# Picking a crystal from crystals of the WC type by its density

Goal: find which of 10 crystals of the WC type comes to a density of 15.486 g/cm³, within 0.400 g/cm³. I ran PBE in SIESTA, one candidate after another. I had the mean atomic mass for every candidate beforehand. Here it is:

```
candidate  mean atomic mass (u)
SnTe                      123.2
InPd                      110.6
TiO                        31.9
AgIr                      150.0
NiMo                       77.3
LiIr                       99.6
TaN                        97.5
NiPt                      126.9
CrC                        32.0
SiC                        20.0
```

For crystals of the WC type, earlier results point to a pattern: a higher mean atomic mass usually comes with a higher density. That is what I went by here.

1. For SnTe, the first one I calculated, the density is 6.042 g/cm³.
2. Since the result is below the target, I picked AgIr, with a higher mean atomic mass of 150.0 u. Its result is 15.570 g/cm³.

This crystal fits the target within the tolerance, and I stopped the search after two runs.